The task is to find the biaxial strain in the (010) plane that brings the density of Y2O3 (P2_1/m) to 5.532 g/cm³, within 0.009 g/cm³. Each run is a calculation with r2SCAN in VASP. Runs are possible only at the settings -0.75, 0, +0.75 and +1.5 %.

The first run is at +1.5 %. It gives 5.351 g/cm³.

We have a value that is too low. It is known that stretching a crystal usually lowers its density. That points the search toward 0 %. With 0 % we obtain 5.471 g/cm³.

A linear estimate from the last two runs gives about -0.76 %. The nearest setting we can use is -0.75 %. There the value is 5.530 g/cm³.

The tolerance is met. The search took three runs.

The table below lists all runs described above. They appear in the order in which they were made.

| strain (%) | density (g/cm³) |
|---|---|
| 1.5 | 5.351 |
| 0 | 5.471 |
| -0.75 | 5.530 |